## Finding the right pressure for the volume per atom of KScSn2O6 (Amm2)

At what pressure does the volume per atom of KScSn2O6 (Amm2) reach 12.1 Å³, within 0.1 Å³? Calculations with r2SCAN in VASP answer the question. The calculations could be run only at 0, 4, 8 and 16 GPa.

A first run at 0 GPa returns 13.3 Å³. So far the value is too high. Physics tells us that pressure lowers the volume per atom. That points the search toward 4 GPa. The run there gives 12.9 Å³. The step helped, but it fell short. We go further, to 16 GPa. There the value is 12.1 Å³. This result is close enough to the target of 12.1 Å³. The search is over after three runs.